We look for an elastic constant C44 of 247.4 GPa, within 8.0 GPa, among 15 crystals of space group I4_1/amd. One crystal is calculated at a time. The method is r2SCAN, and the program is the unnamed code.

Previously calculated values of the formation energy are shown below. Each row is one candidate.

\begin{tabular}{lr}
\hline
candidate & formation energy (eV/atom) \\
\hline
TaGaO4 & -2.57 \\
TiB & -0.87 \\
HfNbC2 & -0.93 \\
SrWO4 & -2.84 \\
ZrO2 & -3.70 \\
MnB & -0.47 \\
TiO2 & -3.33 \\
CaWO4 & -2.82 \\
TaAlO4 & -3.11 \\
MoB & -0.53 \\
TaBO4 & -2.93 \\
HfTiC2 & -1.04 \\
ZrTiC2 & -0.97 \\
WPbO4 & -2.04 \\
WB & -0.38 \\
\hline
\end{tabular}

Earlier results for crystals of space group I4_1/amd show a trend. Those with a higher formation energy mostly have a higher elastic constant C44. This trend guides the choice of candidates.

1. Candidate one is TiB. Its calculated elastic constant C44 is 198.4 GPa.
2. This lies below the target. Next is WB, whose formation energy is higher, at -0.38 eV/atom. Its result is 243.4 GPa.

The search is complete after two runs. This crystal meets the target.